The objective was a mean nearest-neighbour distance of 5.087 Å (tolerance 0.020 Å) for Rb (bcc), adjusted through the share of Rb replaced by Cs. Runs were done in VASP 6.6.1 with PBEsol. Runs were restricted to 0, 25, 50, 75 and 100 %.

Run one was done at 50 % and gave 5.002 Å. The result fell short of the target, and a single run did not show which way to go. A second run at 0 % gave 4.820 Å.

The last two runs, joined by a straight line, indicated about 73 %. At 75 %, the closest available, the result was 5.096 Å. That value lay within the tolerance, and the search was closed.